I searched 10 crystals with the wurtzite structure for a lattice parameter a of 4.556 Å, allowing 0.050 Å either way, calculating one candidate at a time with PBEsol+D3 in SIESTA 5.4.2. For all candidates the mean atomic mass was known beforehand, as listed here.

```
candidate	mean atomic mass (u)
InAs	94.87
CdTe	120.00
CdO	64.20
ZnO	40.69
BeTe	68.31
AlN	20.49
HgTe	164.09
GaSb	95.74
AlAs	50.95
ZnSe	72.18
```

In my earlier results for crystals with the wurtzite structure, those with a higher mean atomic mass mostly also have a larger lattice parameter a. I used this to guide the choice, but only within crystals with the wurtzite structure.

The search began with ZnSe, which gave a lattice parameter a of 3.983 Å. That is too low, so I moved to a crystal with a higher mean atomic mass: CdTe, at 120.00 u. It gave 4.557 Å. This crystal is the one I was looking for, so the search ends here.